# The strain along [100] under uniaxial stress needed for a target band gap in Ta2O5 (Cmmm)

For Ta2O5 (Cmmm) we search for the strain along [100] under uniaxial stress that gives a band gap of 2.104 eV within 0.010 eV. Each run is a PBE calculation in the unnamed code. Only -3, -1.5, 0, +1.5 and +3 % are available as settings for a run.

Starting point: +1.5 %, which gives 2.159 eV. We are above the target and do not yet know which way to move. So the next run is at -1.5 %, which gives 2.287 eV.

Drawing a straight line through the last two points puts the target near +2.8 %. So we go to +3 %, which gives 2.103 eV. This is close enough to the target of 2.104 eV, and the search stops after three runs.